# Finding the biaxial strain in the (001) plane at which Si2Ge4SnPb (I-4) reaches a chosen strain normal to the plane

This part asks at which biaxial strain in the (001) plane the strain normal to the plane of Si2Ge4SnPb (I-4) comes to −0.818 %, with a tolerance of 0.200 %. To answer this, calculations were run with LDA in CP2K 2026.2. Calculations can only be carried out at the following settings: -2, -1, +1 and +2 %.

The search starts at −2 %, where the result is 1.581 %. The current result is too high. From physics it is known that a crystal that is stretched in a plane usually gets thinner across it. Following this, the next run used −1 % and gave 0.796 %.

From the last two runs, a straight line would reach the target near +1.1 %. Since the nearest available setting is +1 %, the next run uses it and gives −0.796 %. This is within the tolerance of the target, so the search ends here.